Which of the crystals of space group P6_3/mmc has the wanted maximum atomic spin moment

There are 12 crystals of space group P6_3/mmc to choose from. The aim is a maximum atomic spin moment of 1.77 μB, within 0.07 μB. Candidates are calculated one after the other with PBEsol+SOC in VASP 6.6.1. A prior relaxation with PBEsol provided the crystal structures. For each candidate, the density of states near the Fermi level has already been calculated. We collect these values here.

```
candidate  DOS within 0.2 eV of the Fermi level (states/eV per atom)
MnNiGe                                                           0.7
TiAg3                                                            1.1
MnCrGe                                                           1.3
Fe3Sn                                                            0.7
Mn3Sn                                                            1.1
CrCoGe                                                           1.0
InNi3                                                            1.1
CrNiGe                                                           0.8
MnCoGe                                                           0.8
Mn3Ga                                                            1.5
GaFe3                                                            0.8
MnNiSi                                                           0.6
```

The choice is guided by a trend. For crystals of space group P6_3/mmc, those with a higher density of states near the Fermi level mostly show a smaller maximum atomic spin moment.

1. We begin with MnCoGe. The result is 2.49 μB.
2. This is too high. The next candidate should have a higher density of states near the Fermi level. We take TiAg3, with a density of states near the Fermi level of 1.1 states/eV per atom. It gives 0.63 μB.
3. The result lies below the target. We therefore turn to a crystal with a lower density of states near the Fermi level: CrCoGe, at 1.0 states/eV per atom. Its value is 1.72 μB.

With this result the target is met. The search ends here.